The question addressed here is at which share of In replaced by Ga the Debye temperature of ScIn3O6 (R3) reaches 486 K, within 6 K, and calculations with SevenNet 0.13.0 at the SevenNet-0 level are used to answer it. It should be kept in mind that the available settings are limited to 0, 33.3, 66.7 and 100 %.

The first run, at 33.3 %, gives 455 K.

Being too low, the value calls for a second run to find the direction, and at 100 % this yields 552 K.

Drawing a straight line through the last two points suggests roughly 55 %, so the run is made at the nearest setting, 66.7 %, which yields 488 K.

Since this meets the target of 486 K within the tolerance, the search ended here, having required three runs in all.

For reference, the table below lists every run discussed so far, arranged in the sequence in which it was performed.

| share replaced (%) | elastic Debye temperature (K) |
|---|---|
| 33.3 | 455 |
| 100 | 552 |
| 66.7 | 488 |